For PbZrO3 (Amm2), the pressure is varied until the density is within 0.020 g/cm³ of 7.669 g/cm³. The runs use PET-OMat-S in UPET. The available settings are limited to 0, 1.5, 3 and 6 GPa.

The search begins at 3 GPa, which gives 7.862 g/cm³.

So far the result is too high. It is known that pressure raises the density. This points to 0 GPa as the next setting, and it gives 7.673 g/cm³.

This meets the target within the tolerance. The search ends after two runs.